For Zn3CdO4 (Amm2), which share of Zn replaced by Mg brings the density to 5.1 g/cm³, within 0.1 g/cm³? We calculate it with PBEsol, using VASP 6.6.1. Any run has to use one of 0, 33.3, 66.7 and 100 %. Settings in between are not available.

Run one, at 66.7 %: 4.5 g/cm³.

The value falls short, but one run gives no direction. At 0 % we get 5.7 g/cm³.

The linear estimate from the last two runs is about 33 %. The nearest setting we can use is 33.3 %: 5.1 g/cm³.

That is within the tolerance, so the search stops here.

For reference, the table collects all runs from above in the order they were carried out.

| share replaced (%) | density (g/cm³) |
|---|---|
| 66.7 | 4.5 |
| 0 | 5.7 |
| 33.3 | 5.1 |